Which share of Sb replaced by As gives Bi2Sb2Te3Se3 (Cm) the wanted lattice parameter b

Goal: a lattice parameter b of 4.147 Å for Bi2Sb2Te3Se3 (Cm), within 0.006 Å, by choice of share of Sb replaced by As. The runs are done with PBE+D3(BJ) in VASP. Only the settings 0, 25, 50, 75 and 100 % are available for runs.

A first run at 0 % returns 4.206 Å. The first result, taken at an end of the range, was too high. This leaves only one direction open. Running with 25 % gives 4.177 Å.

From the last two runs, a linear estimate gives roughly 51 %. The nearest setting is 50 %, with a result of 4.151 Å. This meets the target of 4.147 Å within the tolerance, and the search stops.